At which strain along [0001] under uniaxial stress does the mean nearest-neighbour distance of Co3Ge2 (P-6m2) come to 2.3001 Å, within 0.0020 Å? We find out with PBEsol in VASP 6.6.1. Our data set gives results at -1.5, -0.75, 0, +0.75 and +1.5 % only.

At 0 % the calculation gives 2.3031 Å.
Physics points the way here: stretching a crystal usually moves its atoms apart. With the value too high, we pick −1.5 %. The result is 2.2863 Å.
The target lies between the results at −1.5 % and 0 %. So we try −0.75 %, between the two. It gives 2.2946 Å.
No setting meets the target of 2.3001 Å. The settings −0.75 % and 0 % are neighbours, and the target lies between their results. Neither result falls within the tolerance. The closest is 0 %, with 2.3031 Å. A straight line between the two results reaches 2.3001 Å at about −0.26 %.

The table below gives the runs in the sequence they were made.

```
strain (%)  mean nearest-neighbour distance (Å)
0                                        2.3031
−1.5                                     2.2863
−0.75                                    2.2946
```